The aim here is to find the biaxial strain in the (001) plane at which BaSrZrSnO6 (F-43m) has a minimum direct gap of 6.036 eV to within 0.020 eV. We address this with HSE06@PBE in GPAW 26.7.0. We used structures that had previously been relaxed with PBEsol. Runs are available at -0.8, 0, +0.8 and +1.6 % and at no other settings.

A first run at 0 % returns 6.167 eV. The value lies above the target. With only one point we cannot tell the direction, so we tried -0.8 % next and obtained 6.296 eV. A straight line through the last two runs reaches the target at about +0.81 %. The nearest available setting is +0.8 %, which gives 6.029 eV. The result falls within the tolerance, so this setting is the one we keep.